This section records a search among 11 crystals that contain oxygen for one with a maximum zone-centre phonon frequency without LO shift of 681.5 cm⁻¹, within 10.0 cm⁻¹. Each candidate was calculated in turn with PBEsol in the unnamed plane-wave code.

I start from the mean nearest-neighbour distances obtained in earlier calculations, which the table below gives for each candidate.

| candidate | structure | mean nearest-neighbour distance (Å) |
|---|---|---|
| Ca2ZrTiO6 | I4/m | 2.0554 |
| Y4O | Pm-3m | 2.6419 |
| TaWO4 | Cmmm | 1.9889 |
| Lu2Sn2O7 | C2/m | 1.9951 |
| SiO2 | Fd-3m | 1.6086 |
| MgFeO2 | R-3m | 2.0944 |
| ZnSiO3 | R-3 | 1.8167 |
| Ca2Ti2O5 | P4/mmm | 2.0800 |
| TaIrO4 | P2_1/c | 2.0149 |
| ZrHf3O8 | I-42m | 2.0627 |
| LaSbO4 | Pbcn | 2.0467 |

For crystals that contain oxygen, earlier results indicate that a larger mean nearest-neighbour distance mostly goes with a smaller value of maximum zone-centre phonon frequency without LO shift, and I chose the candidates with this in mind.

A first run for Ca2Ti2O5 gives 635.6 cm⁻¹.

That is too low, so I turned next to a crystal with a smaller mean nearest-neighbour distance: LaSbO4, whose mean nearest-neighbour distance is 2.0467 Å. It gives 684.3 cm⁻¹.

This crystal meets the target of 681.5 cm⁻¹, and I ended the search here.